**Finding the strain along [100] under uniaxial stress that gives ZrTi2SnS8 (C2/m) a chosen volume per atom**

We want to find the strain along [100] under uniaxial stress at which ZrTi2SnS8 (C2/m) has a volume per atom of 20.48 Å³, give or take 0.03 Å³. To do so, we run calculations with PBE+D3(BJ) in VASP 6.6.1. It helps to keep in mind that the calculations cover just -1.5, 0, +1.5 and +3 %, and nothing beyond these settings.

A first calculation at 0 % yields 20.23 Å³. The value so far is too low. Since stretching a crystal usually gives it more volume, the next setting to try is +3 %, on the side this points to. It gives 20.69 Å³. Following a straight line through the latest two runs leads to roughly +1.6 %. At +1.5 %, the closest setting, the value is 20.46 Å³. This is close enough to the target of 20.48 Å³, so the search stops after three runs.